**A target ionisation energy among films with (010) faces**

Which of 15 films with (010) faces has an ionisation energy of 6.89 eV, within 0.10 eV, is determined by calculating the ionisation energy for one candidate at a time with HSE06@PBE in GPAW 26.7.0. All structures had previously been relaxed using PBE. Listed below is the band gap of every candidate, as known from earlier calculations.

| candidate | crystal structure | film | band gap (eV) |
|---|---|---|---|
| ZrHfO4(010) | – | 10 Å, O at the surface | 5.13 |
| Ge2SnTe2S(010) | Cm | 6.3 Å | 0.94 |
| SnSiO4(010) | Cmmm | 9.8 Å | 2.88 |
| AlB2N3(010) | Cm | 4.0 Å | 2.35 |
| Cs3RbAg2Au6Se6(010) | – | 11 Å, Ag at the surface | 1.91 |
| Li2AlGaO4(010) | C2/m | 7.2 Å | 4.23 |
| HfO2(010) | Pca2_1 | 15.1 Å | 5.30 |
| ZnGeN2(010) | Pna2_1 | 6.5 Å | 2.75 |
| GaAlN2(010) | Pmc2_1 | 11.0 Å | 3.34 |
| LaSeBr(010) | Pnma | 9.0 Å | 3.38 |
| AlGa3InAs5(010) | Cm | 8.3 Å | 1.70 |
| Cd4Se3S(010) | Cm | 8.7 Å | 2.33 |
| Al4SbAsP2(010) | Cm | 4.1 Å | 2.66 |
| Ge3TeSeS(010) | Cm | 10.0 Å | 1.10 |
| Si2GeN4(010) | P2_1/m | 4.5 Å | 1.76 |

For films with (010) faces, earlier results indicate that the ionisation energy is mostly higher where the band gap is larger. Candidates are chosen accordingly. A value of 5.18 eV is calculated for the first candidate, Cs3RbAg2Au6Se6(010). As the last value lies below the target, Li2AlGaO4(010), with a larger band gap of 4.23 eV, follows. It yields 7.16 eV. As the last value lies above the target, GaAlN2(010), with a smaller band gap of 3.34 eV, follows. It yields 6.62 eV. A straight-line estimate through the last two results gives a band gap of about 3.78 eV. The nearest remaining candidate, LaSeBr(010) at 3.38 eV, yields 6.87 eV. This result is close enough to 6.89 eV, and the crystal is taken as the one sought. In total, four runs were made.